For In2NiAgPd (P3m1), the biaxial strain in the (0001) plane is varied until the density comes to 9.224 g/cm³, within 0.020 g/cm³. The calculations use PBEsol in VASP. The choice of setting is restricted to -1.5, -0.75, 0, +0.75 and +1.5 %.

At 0 %, the result is 9.424 g/cm³.

The result so far is too high, and stretching a crystal usually lowers its density. This points to +1.5 %. Result: 9.235 g/cm³.

This is within the tolerance, and the search ends after two runs.